## In3Ni2Pd (Cmmm): volume per atom controlled by pressure

We look for the pressure that brings the volume per atom of In3Ni2Pd (Cmmm) to 17.06 Å³, within 0.07 Å³, using PBEsol calculations in VASP. The accessible settings are limited to 0, 3, 6 and 12 GPa.

A first run at 0 GPa yields 17.86 Å³. So far the value is too high, and pressure lowers the volume per atom. Hence the next run uses 3 GPa. Result: 17.43 Å³. A linear estimate from the last two runs gives about 5.6 GPa. The next run uses the nearest setting, 6 GPa, and gives 17.06 Å³. That is within the tolerance. The search stops here, after three runs.